Ti (hcp): which pressure gives a lattice parameter c of 4.538 Å, to within 0.008 Å? Calculations with PBE in Quantum ESPRESSO should answer this. Possible settings for the runs: 0, 5, 10 and 15 GPa only.

Starting at 15 GPa gives 4.489 Å. The result is too low, and pressure usually shortens the lattice parameters. Moved to 5 GPa accordingly, which gives 4.588 Å.

A straight line through the last two runs reaches the target at about 10.1 GPa. Nearest available setting is 10 GPa, which gives 4.534 Å. That meets the target of 4.538 Å within tolerance. No further runs needed.

All runs described above are listed below in the order in which they were made.

| pressure (GPa) | c (Å) |
|---|---|
| 15 | 4.489 |
| 5 | 4.588 |
| 10 | 4.534 |